The task is to find the biaxial strain in the (0001) plane at which SnSeS (P-3m1) has a density of 5.572 g/cm³, within 0.006 g/cm³. The calculations are carried out with LDA in GPAW. Calculations can only be run at the following settings: -2.4, -1.6, -0.8 and 0 %.

Starting at 0 %, we obtain 5.537 g/cm³. Our value is too low. It is known that stretching a crystal usually lowers its density, so the search continues with -1.6 %. This gives 5.615 g/cm³. From a straight line through the two most recent points, the target lies near -0.72 %. At -0.8 %, the nearest available setting, the result is 5.573 g/cm³. This result is close enough to the target, so no further runs are needed.